### Setting the volume per atom of Ti4Co7Ge6 (Im-3m) through the choice of strain along [111] under uniaxial stress

For Ti4Co7Ge6 (Im-3m), the strain along [111] under uniaxial stress giving a volume per atom of 12.76 Å³ within 0.01 Å³ is located with PBEsol calculations in Quantum ESPRESSO 7.5. The accessible settings are limited to -1, 0, +1 and +2 %.

At 0 %, the first run yields 12.70 Å³.

As stretching a crystal usually gives it more volume and the result so far is too low, the search moves to +2 %, giving 12.83 Å³.

A straight line through the last two runs reaches the target at about +0.9 %. The nearest available setting, +1 %, gives 12.76 Å³.

The result matches the target of 12.76 Å³ within tolerance, and no further runs are needed.